We search among 9 crystals of space group I4/m for one with a volume per atom of 18.811 Å³ within 0.200 Å³, computing one candidate at a time with r2SCAN in VASP 6.6.1. The following table gives the known mean atomic mass of each candidate:

| candidate | mean atomic mass (u) |
|---|---|
| Ba2CaWO6 | 59.46 |
| Ba2NbBiO6 | 67.25 |
| Ag4TeSe5 | 95.39 |
| Nb5Se4 | 86.71 |
| ZrTiPb2O6 | 64.95 |
| Sr2RuSnO6 | 49.10 |
| Sr2HfTaO6 | 63.07 |
| Ti5CN4 | 30.74 |
| Sr2ZrNbO6 | 45.54 |

For crystals of space group I4/m, earlier results link a higher mean atomic mass with a larger volume per atom in most cases. The next choice relies on this.

The first candidate is ZrTiPb2O6, and its volume per atom comes out as 13.173 Å³. Too low. Next comes Ag4TeSe5, with a higher mean atomic mass of 95.39 u. We obtain 21.852 Å³. A linear estimate from the last two results places the target near a mean atomic mass of 84.72 u. We take Nb5Se4, the closest remaining candidate at 86.71 u, and obtain 18.911 Å³. The value meets the target of 18.811 Å³ within the tolerance, so this crystal is the one we want.